The strain along [100] under uniaxial stress is varied until the volume per atom of Al3B5P4N4 (Cm), calculated with PBE+D3(BJ) in VASP, lies within 0.02 Å³ of 11.57 Å³. The choice is limited to -4.5, -3, -1.5 and 0 %, since runs are possible only there.

The search starts at 0 %, which gives 11.68 Å³.

So far the result is too high, and stretching a crystal usually gives it more volume. The search therefore continues with −1.5 %, giving 11.56 Å³. This meets the target of 11.57 Å³ within the tolerance after two runs.